Finding the strain along [100] under uniaxial stress at which GaS (Pnnm) reached the volume per atom we wanted

What we set out to find was the strain along [100] under uniaxial stress that brought the volume per atom of GaS (Pnnm) to 22.10 Å³ within 0.02 Å³, using PBEsol calculations in the unnamed code. Only the settings -1, 0, +1 and +2 % are admissible for the calculations.

The first run, at 0 %, gave 21.97 Å³. At this point the value was too low. We knew that stretching a crystal usually gives it more volume, so we moved to +2 %, which gave 22.23 Å³.

Going by a straight line through the two latest results, the target sat at roughly +1.0 %. The closest setting on offer was +1 %, which came out at 22.10 Å³. This was close enough to 22.10 Å³, so no further runs were needed.